Choosing among crystals of space group R3m by maximum atomic spin moment

Exercise: which of 13 crystals of space group R3m has a maximum atomic spin moment of 2.25 μB, within 0.10 μB? The maximum atomic spin moment is calculated with LDA in SIESTA 5.4.2, one candidate at a time.

Each candidate's density of states near the Fermi level is known from earlier calculations and is shown in the table.

```
candidate   DOS within 0.2 eV of the Fermi level (states/eV per atom)
CdCoTe2                                                         0.907
ZnCoTe2                                                         0.789
MgCrPCl                                                         0.423
ZnFeTe2                                                         1.352
CrCdTe2                                                         0.479
MnNi2Pd                                                         1.577
CdCoSe2                                                         0.816
CoNi2Pd                                                         1.245
CrCdS2                                                          0.497
Fe4CoNiPt2                                                      0.973
Ni2PdPt                                                         1.605
Mn2Fe4CoNi                                                      1.528
CdCoS2                                                          0.786
```

Among crystals of space group R3m, a higher density of states near the Fermi level mostly goes with a smaller maximum atomic spin moment. This is known from earlier results, and it guides our choice. For CrCdTe2, the first candidate, we get 3.74 μB. The result lies above the target. So we turn to Fe4CoNiPt2, which has a higher density of states near the Fermi level of 0.973 states/eV per atom. Its value is 2.92 μB. A straight line through the last two results puts the target at a density of states near the Fermi level of about 1.377 states/eV per atom. Of the crystals left, ZnFeTe2 comes nearest, with 1.352 states/eV per atom. It gives 3.10 μB. The value for ZnFeTe2 went away from the target. The density of states near the Fermi level is clearly not the only factor. The search continues. We are too high. A crystal with a higher density of states near the Fermi level should help. Ni2PdPt has 1.605 states/eV per atom and gives 0.75 μB. Fit a straight line to the last two results. The target then lies at a density of states near the Fermi level of roughly 1.444 states/eV per atom. So we take Mn2Fe4CoNi, whose density of states near the Fermi level is 1.528 states/eV per atom. It gives 2.27 μB. This is the crystal sought. We found it after five runs.